**Finding a crystal with the wanted degree of spin polarisation near the Fermi level among crystals of space group Pmmm**

Among 8 crystals of space group Pmmm, we want one whose degree of spin polarisation near the Fermi level comes to 58 %, within 2 %. Calculations run one candidate at a time with rVV10 in VASP. The geometries come from an earlier relaxation with PBEsol.

We already have the mean atomic mass for all candidates, as listed below.

| candidate | mean atomic mass (u) |
|---|---|
| Fe2Ni2Pt3Ir | 125.8 |
| Fe2Ni2CuPt3 | 109.7 |
| MnFe2Ni2Pt3 | 108.7 |
| Al4CoNi2Ru | 48.2 |
| Fe2Co3Ni2Pt | 75.1 |
| MnFe2Co3Ni2 | 57.6 |
| Fe2Ni2PdPt3 | 115.1 |
| HfTi2CrN4 | 47.8 |

To pick the next candidate, it helps that in earlier results for crystals of space group Pmmm, those with a higher mean atomic mass mostly had a higher degree of spin polarisation near the Fermi level. Our first calculation is for Al4CoNi2Ru and gives 9 %. Too low a value calls for a higher mean atomic mass. The candidate Fe2Ni2PdPt3, with 115.1 u, is calculated next and gives 58 %. This is the crystal we were looking for, so the search stops here.